Identifying a crystal with a specified density of states near the Fermi level among crystals of space group P4/mbm

The task is to identify, among 11 crystals of space group P4/mbm, one with a density of states near the Fermi level of 0.897 states/eV per atom within 0.020 states/eV per atom. Calculations with r2SCAN in VASP 6.6.1 are carried out for one candidate at a time. Earlier calculations provide the mean nearest-neighbour distance for every candidate, as set out in the following table.

```
candidate	mean nearest-neighbour distance (Å)
Sc2Al2Sn	2.723
Mo3B2	2.194
ScB2C2	1.712
Sc2Ni2Sn	2.613
Th3Ge2	2.970
TaNb2B2	2.235
Ca2Au2Pb	2.961
Lu2Pd2Pb	2.855
RbAsTe2	3.014
Ta3Ga2	2.558
Th3Pb2	3.244
```

Earlier results for crystals of space group P4/mbm show that those with a larger mean nearest-neighbour distance mostly have a higher density of states near the Fermi level, and this guides the choice of candidates. The first candidate is Sc2Ni2Sn, whose density of states near the Fermi level comes out as 0.608 states/eV per atom. Since the value falls short of the target, the next candidate was chosen with a larger mean nearest-neighbour distance. This is Th3Pb2, at 3.244 Å, and the result was 0.885 states/eV per atom. This crystal is therefore the one sought, and the search is concluded after two runs.